## A search among crystals of space group P4mm for a given basal-plane Drude plasma energy

Among 10 crystals of space group P4mm, we look for a basal-plane Drude plasma energy of 5.514 eV, within 0.070 eV, and run PBEsol in the unnamed plane-wave code on one candidate at a time. The table below lists the Fermi velocity of every candidate from earlier calculations.

| candidate | mean Fermi velocity (×10⁵ m/s) |
|---|---|
| TiCuRuW | 3.701 |
| NbAlRhW | 3.010 |
| TaAlCoNi | 3.666 |
| Ti2CuRu | 2.718 |
| Ti2AlCu | 2.401 |
| NbAlCuRh | 4.050 |
| TiNbAlW | 2.760 |
| TiCuPtW | 2.171 |
| NbGaRhRu | 3.911 |
| TiWGe2 | 4.872 |

Earlier work on crystals of space group P4mm shows the basal-plane Drude plasma energy mostly rising together with the Fermi velocity, so candidates with a higher Fermi velocity are expected to have a higher basal-plane Drude plasma energy.

For TiCuRuW, the first candidate, we obtain a basal-plane Drude plasma energy of 4.116 eV. The value falls short, so we move to TiWGe2, with a higher Fermi velocity of 4.872 ×10⁵ m/s. It returns 5.786 eV. The result exceeds the target. We therefore pick NbAlCuRh, whose Fermi velocity is lower at 4.050 ×10⁵ m/s, and obtain 5.474 eV. The calculation on NbAlCuRh gives 5.474 eV, which meets the target of 5.514 eV. The search ends after three runs.